The aim here is to find the pressure at which the mean nearest-neighbour distance of NbSiAs (P4/nmm) reaches 2.587 Å, within 0.002 Å. Calculations with r2SCAN in the unnamed code provide the answer. Because runs can only be performed at 0, 2, 4 and 6 GPa, the question comes down to choosing among these settings.

To begin with, a run at 0 GPa gives 2.612 Å. It is known that pressure usually brings the atoms closer together. Since the value found so far is too high, the search shifts accordingly to 4 GPa, where the result is 2.593 Å. On a linear estimate, the target lies at about 5.3 GPa. The nearest setting that can be used is 6 GPa, and it gives 2.584 Å. In the end no setting hits the mark. The neighbouring settings 4 GPa and 6 GPa give results that bracket the target of 2.587 Å, yet neither falls within the tolerance. The closer of the two is 6 GPa, at 2.584 Å, and a straight line between the two results would reach the target at roughly 5.3 GPa.